Strain along [010] under uniaxial stress required for a given mean nearest-neighbour distance of Pb4TeSe2S (C2/m)

The question is which strain along [010] under uniaxial stress brings the mean nearest-neighbour distance of Pb4TeSe2S (C2/m) to 3.0283 Å, within 0.0005 Å. It is answered by PBEsol calculations carried out with Quantum ESPRESSO. Runs are available at -1, 0, +1 and +2 % and at no intermediate or further settings.

The first calculation is done at +2 % and gives 3.0346 Å.

It is known that stretching a crystal usually moves its atoms apart. With the current value too high, this points to 0 % as the next setting. The run gave 3.0283 Å. This is sufficiently close to the target of 3.0283 Å, so the search ends after two runs.